We search 15 crystals that contain bismuth for a formation energy of -2.808 eV/atom within 0.090 eV/atom, calculating each candidate separately with SevenNet-l3i5+D3(BJ) in SevenNet 0.13.0.

The following table gives the known mean atomic mass for all candidates.

```
candidate,mean atomic mass (u)
BiSb3Te4Se2 (Pm),124
InBiPCl (R3m),98
Y2BiSbO7 (Imma),56
Bi4Sb4Te10SeS (P1),135
Y2NbBiO7 (Imma),54
BiSb3Se6 (R3m),105
AgBiO2 (R-3m),87
AgBiCl4 (C2/m),76
Ca8BiAs3O2 (Amm2),56
LaBiS2O (P4/nmm),86
Bi2Sb2Te2Se3S (Cm),119
AgBiO2 (P4mm),87
Bi2PICl2 (Pmn2_1),108
Bi2Se3 (R-3m),131
BiSb2AsTe4S2 (Cm),110
```

The search draws on a trend from earlier results: crystals that contain bismuth with a higher mean atomic mass mostly have a higher formation energy.

The search begins with Bi2Se3, which gives -0.407 eV/atom. Since the value is too high, we move to a lower mean atomic mass and calculate Ca8BiAs3O2 (56 u), which yields -1.729 eV/atom. To bring the value down, the next candidate is Y2NbBiO7, with a lower mean atomic mass of 54 u. It gives -2.752 eV/atom. The result falls within the tolerance of the target, so this crystal is the one sought, found after three runs.